The question addressed here is which biaxial strain in the (001) plane brings the strain normal to the plane of TaO2F (P4_2/mmc) to -0.18 %, to within 0.03 %, and it is answered by a series of PBE calculations with Quantum ESPRESSO. Runs are available at -3, -1.5, +1.5 and +3 % and at no other setting.

The first run, at +3 %, gives -0.32 %.

As the current result is too low and a crystal that is stretched in a plane usually gets thinner across it, the search continues on the side this indicates, with +1.5 %. That run gives -0.16 %.

The result therefore agrees with the target of -0.18 % within the tolerance, and no further runs are needed.

An interpolation between the calculated points indicates that the value would equal -0.18 % at roughly +1.69 %.